## Selection of a crystal with a target electron affinity from films that contain oxygen

The target is an electron affinity of 3.4 eV, within 0.2 eV, among 13 films that contain oxygen. The electron affinity is obtained for one candidate at a time from WC calculations in Quantum ESPRESSO. All values refer to crystal structures that had been relaxed with r2SCAN in an earlier step.

Values of the band gap, known from earlier calculations, are tabulated below for all candidates.

| candidate | crystal structure | film | band gap (eV) |
|---|---|---|---|
| HfGeO4(10-10) | P6_3mc | 5.2 Å | 1.2 |
| Li2SiO3(110) | Cmc2_1 | 14.0 Å | 4.4 |
| NaSbO2(110) | C2/c | 9.2 Å | 1.8 |
| SrZrO3(100) | Pnma | 8.7 Å | 3.5 |
| CaMoO4(001) | I4_1/a | 11.3 Å | 3.3 |
| Bi2SeO2(101) | I4/mmm | 11.1 Å | 1.3 |
| RbBrO3(11-20) | R3m | 12.3 Å | 4.2 |
| MgO(001) | rock salt | 6.3 Å | 3.6 |
| KAlMo2O8(10-10) | P-3m1 | 9.7 Å | 0.5 |
| BaO2(110) | I4/mmm | 16.0 Å | 2.1 |
| BiPO4(100) | Cmcm | 10.5 Å | 3.2 |
| K2HBrO(100) | P2_1/m | 19.0 Å | 3.4 |
| HfMoN2O2(001) | C2/m | 13.0 Å | 1.2 |

In earlier results for films that contain oxygen, the band gap and the electron affinity mostly move in opposite directions: a larger band gap goes with a smaller electron affinity. This is used to select candidates. The search begins with KAlMo2O8(10-10), which gives 5.9 eV. The result lies above the target. Moving to a larger band gap, the next candidate is BaO2(110), at 2.1 eV, and it gives 1.0 eV. A straight line through the last two results puts the target at a band gap of about 1.3 eV. Of the remaining candidates, Bi2SeO2(101) comes nearest (1.3 eV), and it gives 3.3 eV. The search is complete, since this crystal meets the target, 3.4 eV.